At which strain along [010] under uniaxial stress does the density of PdPtSi2 (Pmn2_1) come to 9.99 g/cm³, within 0.01 g/cm³? Calculations with PBEsol in VASP answer this. The data set covers -3, -1.5, 0, +1.5 and +3 % and no intermediate settings.

First, at 0 %: 10.09 g/cm³. It is known that stretching a crystal usually lowers its density. With the current value too high, the next setting is +1.5 %, and it gives 10.04 g/cm³.

Following a straight line through the last two points, the target should be reached near +3.0 %. At +3 %, the closest available setting, the result is 9.99 g/cm³. With 9.99 g/cm³ at +3 %, the target of 9.99 g/cm³ is met, and the search ends after three runs.

Below is a record of each run described so far, listed in the order in which it was carried out.

```
strain (%)  density (g/cm³)
0                     10.09
1.5                   10.04
3                      9.99
```